This section records a search for the biaxial strain in the (0001) plane at which the density of TaCo6Mo (P-6m2) equals 11.55 g/cm³ to within 0.02 g/cm³. All runs used r2SCAN in the unnamed code. The answer has to come from runs at -2.25, -1.5, -0.75 and 0 %, as I cannot run at any other setting.

My first run was at 0 %, and the result is 11.48 g/cm³.

So far the value is too low. Since stretching a crystal usually lowers its density, I moved to -0.75 %, which gives 11.60 g/cm³.

Neither -0.75 % nor 0 % gives a result within the tolerance, although 11.55 g/cm³ lies between the two, and no setting lies between them. I report -0.75 % as the closest, at 11.60 g/cm³. A straight line through both results meets 11.55 g/cm³ at about -0.44 %.